Among 14 crystals that contain lithium, which one reaches an effective electron mass of 0.808 mₑ within 0.030 mₑ? r2SCAN+rVV10 calculations in VASP test one candidate at a time. Before these calculations, the structures had been relaxed with r2SCAN.

Each candidate's band gap, as found in earlier calculations, appears in the table below.

```json
[
  {"candidate": "LiInSeS", "structure": "I2_12_12_1", "band gap (eV)": 2.385},
  {"candidate": "LiBiTe2", "structure": "I4_1/amd", "band gap (eV)": 0.452},
  {"candidate": "Li2TiWO6", "structure": "P4/mmm", "band gap (eV)": 0.591},
  {"candidate": "Na3LiO2", "structure": "Pn-3m", "band gap (eV)": 3.069},
  {"candidate": "Cs2LiLuCl6", "structure": "R-3m", "band gap (eV)": 5.851},
  {"candidate": "NaLiBi2Te4", "structure": "I-4m2", "band gap (eV)": 0.553},
  {"candidate": "K3LiO2", "structure": "Pn-3m", "band gap (eV)": 1.960},
  {"candidate": "Rb3LiO2", "structure": "Pn-3m", "band gap (eV)": 1.362},
  {"candidate": "LiSbS3", "structure": "R3c", "band gap (eV)": 0.691},
  {"candidate": "Li2SO4", "structure": "P2_1/c", "band gap (eV)": 6.837},
  {"candidate": "Rb2LiLuCl6", "structure": "R-3m", "band gap (eV)": 5.819},
  {"candidate": "Li2SeO4", "structure": "P2_1/c", "band gap (eV)": 4.978},
  {"candidate": "Li8Se3SO16", "structure": "P1", "band gap (eV)": 5.033},
  {"candidate": "K2LiLuCl6", "structure": "R-3m", "band gap (eV)": 5.670}
]
```

The search is guided by a trend seen in earlier results for crystals that contain lithium: where the band gap is larger, the effective electron mass is mostly larger as well.

The first candidate is NaLiBi2Te4, with an effective electron mass of 0.067 mₑ. The result is too low. A crystal with a larger band gap follows, Li8Se3SO16 at 5.033 eV, and gives 0.820 mₑ. The result lies within the tolerance, so this crystal is the one sought. The search took two runs.